Which biaxial strain in the (001) plane gives BaAu2PbO4 (C2/m) a density of 8.43 g/cm³, within 0.01 g/cm³? To find out, we calculate the density with MACE-MPA-0 in MACE at several settings. The choice is restricted to -1.5, -0.75, 0, +0.75 and +1.5 %, since these are the only settings at which a run can be made.

The search opens with a run at 0 %, which gives 8.28 g/cm³.

So far the value is too low. Physics gives a clear hint here: stretching a crystal usually lowers its density. Following that hint, we move to −1.5 % and obtain 8.43 g/cm³.

This is within the tolerance, and the search ends here after two runs.